## Setting the density of Sr4CaO5 (I4/m) by varying the share of Sr replaced by Ba

We ask at which share of Sr replaced by Ba the density of Sr4CaO5 (I4/m) reaches 4.9 g/cm³, within 0.1 g/cm³. We answer this with PBEsol calculations in VASP. Calculations are available only at 0, 25, 50, 75 and 100 %.

Our first run uses 100 % and returns 5.8 g/cm³.
The opening run, at an extreme setting, returns too high a value. This leaves settings on one side only. With 50 %, the result is 5.3 g/cm³.
A straight line through the last two runs reaches the target near 10 %. The nearest available setting is 0 %. It gives 4.8 g/cm³.
This agrees with the target within the tolerance, and the search ends.